We search 11 crystals of space group F-43m that contain sulfur for a formation energy of -0.8561 eV/atom, allowing 0.0300 eV/atom. One candidate at a time is calculated with PET-OMat-S in UPET.

From earlier calculations, the candidates have the following mean nearest-neighbour distances:

| candidate | mean nearest-neighbour distance (Å) |
|---|---|
| CsLiMoS4 | 2.5204 |
| Co4NiPdS8 | 2.2302 |
| Cr4GeS8 | 2.2415 |
| ZnCo4NiS8 | 2.2451 |
| Ni4GeS8 | 2.2873 |
| Cu6BiPS8 | 2.2585 |
| NiCuRh4S8 | 2.2816 |
| LiLu4InS8 | 2.5501 |
| AlMo4S8 | 2.3187 |
| Cr4AlS8 | 2.2323 |
| Co5CuS8 | 2.2060 |

Earlier results hold a useful trend for crystals of space group F-43m that contain sulfur. Their formation energies mostly fall as their mean nearest-neighbour distances rise, so a larger mean nearest-neighbour distance points to a lower formation energy, and this guides the choice.

The calculation for Cu6BiPS8, the first candidate, gives -0.1892 eV/atom.

The result is too high. With a larger mean nearest-neighbour distance of 2.5204 Å, CsLiMoS4 is next and gives -0.8383 eV/atom.

This crystal is the one sought, and the search ends.